For AlSb (wurtzite), the biaxial strain in the (0001) plane is changed until the mean nearest-neighbour distance is 2.6775 Å, within 0.0020 Å. All runs are done with PBE+D4 in CP2K. Only the values -2.4, -1.2, 0, +1.2 and +2.4 % can be sampled in the calculations.

At 0 %, the first run gives 2.6622 Å.

The value so far is too low. We know that stretching a crystal usually moves its atoms apart. The next run therefore used +1.2 %. It gave 2.6763 Å. The result is within the tolerance, so the search stops. In total we made two runs.